This search finds the biaxial strain in the (0001) plane for which the mean nearest-neighbour distance of MgCdTeS (P3m1) equals 2.5953 Å within 0.0010 Å. Calculations: PBE, GPAW. The search is limited to 0, +1, +2 and +3 %. Runs at other settings are not possible.

A first calculation at 0 % returns 2.5748 Å. The value so far is too low. Since stretching a crystal usually moves its atoms apart, the next setting is +1 %. It gives 2.5816 Å.

The linear estimate is about +3.0 %. We use +3 %, the nearest setting, and obtain 2.5956 Å. The value is close enough. The search ends after three runs.